**The maximum zone-centre phonon frequency without LO shift of crystals of three elements: finding a match to a target**

The task: find which of 12 crystals of three elements reaches a maximum zone-centre phonon frequency without LO shift of 343.0 cm⁻¹, within 20.0 cm⁻¹, calculating one candidate at a time with PET-MAD-S 1.6 in UPET 0.3.1. The mean atomic mass of each candidate is already known:

| candidate | structure | mean atomic mass (u) |
|---|---|---|
| ScInTe2 | R-3m | 103.7 |
| GaIn2Sb3 | Imm2 | 110.8 |
| BaZrO3 | cubic perovskite | 55.3 |
| YGaP2 | P-4m2 | 55.1 |
| Ti8Si7Ge | Fmmm | 40.8 |
| InCuAu | half-Heusler | 125.1 |
| GaAuTe2 | I-42d | 130.5 |
| Pt2BiN3 | P2_1 | 106.9 |
| BaAlGe | P-6m2 | 79.0 |
| ZrTaSi2 | P2_1/m | 82.1 |
| Zr6CN5 | P-3m1 | 52.4 |
| MgTiO3 | R-3 | 24.0 |

Among crystals of three elements, a higher mean atomic mass mostly goes with lower values of maximum zone-centre phonon frequency without LO shift, according to earlier results. The search uses this.

For Ti8Si7Ge, the first candidate, the maximum zone-centre phonon frequency without LO shift is 399.6 cm⁻¹. This is more than the target, which points toward a higher mean atomic mass. YGaP2, with 55.1 u, gives 347.7 cm⁻¹. This crystal is the one looked for, found after two runs.